## Picking out one of the hydrogen vacancies in crystals that contain hydrogen by its defect formation energy

The question is which of 11 hydrogen vacancies in crystals that contain hydrogen reaches a defect formation energy of 1.642 eV, give or take 0.070 eV. Each candidate gets its own r2SCAN calculation in VASP. From earlier calculations we already know the outward shift of the neighbours for every candidate. The table lists them.

| candidate | crystal structure | defect | mean outward shift of neighbours (Å) |
|---|---|---|---|
| H4NF | P6_3mc | H vacancy (site 2 of 2), cell of 35 atoms | 0.6 |
| CaGaGeH | P3m1 | H vacancy, cell of 35 atoms | -0.1 |
| NbH2 | fluorite | H vacancy, cell of 47 atoms | 0.0 |
| MnH4Cl2O2 | C2/m | H vacancy, cell of 35 atoms | 0.1 |
| HfH2 | I4/mmm | H vacancy, cell of 23 atoms | 0.0 |
| LiHS | Pmc2_1 | H vacancy (site 1 of 2), cell of 23 atoms | 0.1 |
| Sr2FeH6 | Fm-3m | H vacancy, cell of 35 atoms | 0.0 |
| KPH2SO3 | Cm | H vacancy, cell of 31 atoms | 0.2 |
| NaH2N | Fddd | H vacancy, cell of 31 atoms | 0.0 |
| MgH2 | Pbcn | H vacancy, cell of 23 atoms | 0.0 |
| CsKHCl | P4mm | H vacancy, cell of 31 atoms | 0.7 |

Earlier results for hydrogen vacancies in crystals that contain hydrogen show that those with a larger outward shift of the neighbours mostly have a higher defect formation energy. We can use that to guide the choice.

We start with the H vacancy in CaGaGeH, and its defect formation energy comes out at 0.532 eV. Too low. Next is the H vacancy in KPH2SO3, whose outward shift of the neighbours is larger at 0.2 Å, and it gives 2.339 eV. Too high. Next is the H vacancy in NbH2, whose outward shift of the neighbours is smaller at 0.0 Å, and it gives -0.101 eV. Since the result is below the target, we pick the H vacancy in MnH4Cl2O2 with its larger outward shift of the neighbours of 0.1 Å. That gives 1.655 eV. This one meets the target of 1.642 eV within the tolerance, which makes it the crystal we were after.